**Finding the biaxial strain in the (001) plane that gives KNa3Ga6 (I4mm) the in-plane stress we want**

Suppose we want the in-plane stress of KNa3Ga6 (I4mm) to be -3.6 GPa, give or take 0.3 GPa. What biaxial strain in the (001) plane is needed? Calculations with LDA, using the unnamed plane-wave code, will tell us. You cannot pick any setting you like, though. A run can be carried out at -3, -1.5, +1.5 and +3 % only.

Our first calculation is at +1.5 %. The result is 1.5 GPa.

With the value currently too high, we can use the fact that more stretching needs more tensile stress. This points us to -1.5 %, which gives -1.7 GPa.

A linear estimate from the last two runs points to about -3.3 %. The nearest setting we can use is -3 %, and it gives -3.7 GPa.

This is within the tolerance, so the search ends here.